The aim is to find the biaxial strain in the (001) plane that brings the minimum direct gap of Mg3ZnO4 (Pm-3m) to 3.251 eV, within 0.010 eV. Each run is a PBE calculation in VASP. For reference, the available settings are -3, -2, -1 and 0 %, and no others.

We begin at 0 %, which gives 3.180 eV. Since the first run already used the outermost setting and fell short, only one side of the range is left to try. With -2 %, the value comes out at 3.326 eV. A linear estimate from the last two runs puts the target near -1.0 %. The closest setting that can be used is -1 %, and it gives 3.251 eV. This falls within the tolerance, so the search is complete.